**Volume per atom of GaIn3P4 (Pmmm) as a function of pressure**

Calculations with PBEsol in VASP 6.6.1 were used to find the pressure giving GaIn3P4 (Pmmm) a volume per atom of 19.64 Å³, within 0.10 Å³. The set of settings was fixed in advance at 0, 1.5, 3 and 4.5 GPa, so runs could be made at these values only.

The search began at 0 GPa, which gave 19.94 Å³.

The next setting, 1.5 GPa, was chosen on the side indicated by the fact that pressure lowers the volume per atom, as the value so far was too high. It gave 19.43 Å³.

Between the neighbouring settings 0 GPa and 1.5 GPa the result passed through 19.64 Å³, but no available setting came within the tolerance. The closest result, 19.43 Å³, came from 1.5 GPa. A linear estimate put the crossing at about 0.9 GPa.